The search covers 14 crystals that contain indium. The goal is an elastic constant C33 within 9.00 GPa of 184.03 GPa, computed with SevenNet-l3i5 in SevenNet for one candidate after another. From earlier calculations, the candidates have the following formation energies:

```
candidate            formation energy (eV/atom)
HfZnIn2O6 (P-6m2)                        −1.925
Ga4InAs5 (I-4m2)                         −0.318
In4AsP3 (P3m1)                           −0.221
AlInAs2 (P-4m2)                          −0.361
Zr10AlIn6Sn (P-31m)                      −0.352
In2CO (P-6m2)                            −0.190
LiInS2 (I4_1/amd)                        −0.856
InCuSn (P3m1)                             0.113
Lu3GaInN5 (R3m)                          −1.103
YScInN3 (P3m1)                           −1.125
GaIn2SbN2 (P3m1)                          0.067
InCoAu2Bi (P3m1)                          0.169
AlGa3In2P6 (P3m1)                        −0.366
Sc2GaInO6 (R3)                           −2.575
```

Earlier results for crystals that contain indium show that those with a higher formation energy mostly have a lower elastic constant C33. This guides the choice.

We begin with Sc2GaInO6. Its elastic constant C33 comes out as 236.82 GPa.

This is too high, so the next candidate has a higher formation energy: HfZnIn2O6, at −1.925 eV/atom. It gives 175.21 GPa.

This crystal is the one that was looked for, so the search ends after two runs.